AlSb (zinc blende): choice of thickness of a film with (110) faces for a target mean nearest-neighbour distance

For AlSb (zinc blende), the thickness of a film with (110) faces is varied until the mean nearest-neighbour distance comes within 0.0009 Å of 2.6861 Å. All runs use PBE in VASP 6.6.1. Calculations can be run at 4.4, 8.8, 13.2 and 17.6 Å and at no other settings.

At 17.6 Å, the first result is 2.6884 Å.

The search began at the end of the range. That first value was too high. So the remaining settings all lie on one side. Next comes 8.8 Å, which gives 2.6829 Å.

Between 8.8 Å and 17.6 Å the value crosses the target. 13.2 Å is chosen from that interval. The result there is 2.6861 Å.

The result meets the target within the tolerance. No further runs are needed.